**Finding the biaxial strain in the (001) plane that gives Si7C (Amm2) the wanted volume per atom**

For Si7C (Amm2), the task is to tune the biaxial strain in the (001) plane until the volume per atom is 17.40 Å³ to within 0.06 Å³. The calculations were done with r2SCAN in GPAW. For reference, the setup only allows runs at -3.6, -2.4, -1.2 and 0 %.

First run: 0 %, giving 17.51 Å³.

The current value is too high, and stretching a crystal usually gives it more volume. That makes -1.2 % the sensible next step. It gave 17.23 Å³. That's where the search stops, with no setting inside the tolerance. The target, 17.40 Å³, lies between what -1.2 % and 0 % give, and those two are neighbours. 0 % is the closer of the pair at 17.51 Å³, and linear interpolation puts the crossing near -0.5 %.